Our task is to find the strain along [0001] under uniaxial stress for which the uniaxial stress of Zn2TeSe (R3m) comes to 1.74 GPa, allowing a deviation of 0.20 GPa. The calculations are done with Stillinger-Weber in LAMMPS. The available settings are -2, -1, +1 and +2 %. Any answer therefore has to be one of these values.

We begin at +1 % and obtain 0.94 GPa.

The result so far is too low. Since more stretching needs more tensile stress, the next setting should lie on the side that corrects this, so we ran +2 %, which gave 1.87 GPa.

This meets the target within the tolerance, and the search stops here. All together, two runs were made.

An interpolation between the runs suggests that about +1.86 % would give exactly 1.74 GPa.